At which pressure does the lattice parameter c of Mg2ZnC3N6 (C2/m) reach 4.808 Å, within 0.020 Å? Answered by HSE06 calculations in the unnamed code. Choice of setting is restricted to 0, 4, 8 and 16 GPa.

At 0 GPa the result is 5.054 Å.
Value too high. Because pressure usually shortens the lattice parameters, the search moves to 8 GPa. Result: 4.812 Å.
That meets the target of 4.808 Å within tolerance after two runs. Search complete.